This search covers 10 crystals that contain chromium. The target is a mean nearest-neighbour distance of 1.97 Å, within 0.01 Å. We run PBEsol in the unnamed plane-wave code for one candidate at a time.

We already know the mean atomic mass of all candidates. The table gives it.

| candidate | structure | mean atomic mass (u) |
|---|---|---|
| NbCrN2 | P4/mmm | 43.2 |
| Cr3P | I-42m | 46.7 |
| MgCr2O4 | I4_1/amd | 27.5 |
| ZnCr3N | Pm-3m | 47.1 |
| Ta4Cr3RuN4 | I4mm | 86.4 |
| NaCrF4 | Cmmm | 25.2 |
| Zr4VCr2N7 | C2/m | 44.1 |
| CrMo2Si2N5 | R3m | 37.0 |
| Nb2CrMo3 | R-3m | 87.6 |
| Cr2NiO4 | spinel | 32.4 |

We use a trend from earlier results. In crystals that contain chromium, a higher mean atomic mass usually comes with a larger mean nearest-neighbour distance. First we calculate Zr4VCr2N7. Its mean nearest-neighbour distance is 2.13 Å. The result is too high. Next comes a crystal with a lower mean atomic mass. We take NaCrF4 (25.2 u) and get 1.95 Å. The linear estimate for the mean atomic mass is about 27.3 u. No crystal left matches it exactly. MgCr2O4 comes closest with 27.5 u and gives 1.97 Å. This value is close enough to 1.97 Å. We have found our crystal.